## Finding the biaxial strain in the (001) plane at which SiGeSn2O8 (Immm) reaches a target volume per atom

Calculations with PET-MAD-S 1.6 in UPET were used to determine the biaxial strain in the (001) plane at which SiGeSn2O8 (Immm) attains a volume per atom of 10.27 Å³, within 0.02 Å³. Within this study, runs can be made at -2.25, -1.5, -0.75 and 0 % and at no other setting.

Starting from -1.5 %, we obtain 10.00 Å³. At this stage the result was too low. It is known that stretching a crystal usually gives it more volume, so 0 % was chosen next, giving 10.27 Å³. Since this result is within the tolerance, no further runs were needed. In total, the search took two runs.